Finding a crystal with a set change in volume per atom among bismuth-doped crystals

The question in this part is which of 9 bismuth-doped crystals has a change in volume per atom of 2.513 %, within 0.100 %, where the change in volume per atom is calculated for one candidate at a time with r2SCAN in VASP 6.6.1. From earlier calculations, the distance to the site's neighbours is available for every candidate, as shown in the following table.

\begin{tabular}{lrrr}
\hline
candidate & crystal structure & defect & mean distance to neighbours (Å) \\
\hline
Na3Sb & P6\_3/mmc & Bi-doped, cell of 24 atoms & 3.330 \\
TlPbI3 & Cmcm & Bi-doped, cell of 30 atoms & 3.200 \\
Pb6Te5Se & P-3m1 & Bi-doped, cell of 36 atoms & 3.105 \\
BaLaAuSi3 & Amm2 & Bi-doped, cell of 24 atoms & 2.793 \\
SiGe & Imm2 & Bi-doped, cell of 32 atoms & 2.643 \\
Mg2Ge & antifluorite & Bi-doped, cell of 48 atoms & 2.908 \\
ZnSnO3 & R32 & Bi-doped, cell of 40 atoms & 2.340 \\
Ag3AsS4 & Pmn2\_1 & Bi-doped, cell of 32 atoms & 2.498 \\
SiSnC2 & R3m & Bi-doped, cell of 28 atoms & 2.221 \\
\hline
\end{tabular}

Earlier results for bismuth-doped crystals show that those with a larger distance to the site's neighbours mostly have a smaller change in volume per atom, and this trend was used to guide the choice of candidates.

1. Starting with Bi-doped ZnSnO3, the change in volume per atom comes out as 4.279 %.
2. The result is too high, which points to a larger distance to the site's neighbours. The next candidate is therefore Bi-doped BaLaAuSi3, with a distance to the site's neighbours of 2.793 Å, and it gives 3.407 %.
3. The last two results give a straight line that reaches the target at a distance to the site's neighbours of roughly 3.257 Å, and Bi-doped TlPbI3, whose distance to the site's neighbours of 3.200 Å is nearest among those left, gives 0.543 %.
4. A straight line through the last two results puts the target at a distance to the site's neighbours of about 2.920 Å. Of the remaining candidates, Bi-doped Mg2Ge comes closest with 2.908 Å, and it gives 1.481 %.

Over four runs, no crystal with the desired properties turned up. According to the guiding rule and the values computed along the way, the distance to the site's neighbours of the wanted crystal ought to lie between 2.793 Å and 2.908 Å, but none of the remaining candidates does. The nearest value we reached was Bi-doped BaLaAuSi3's, at 3.407 %.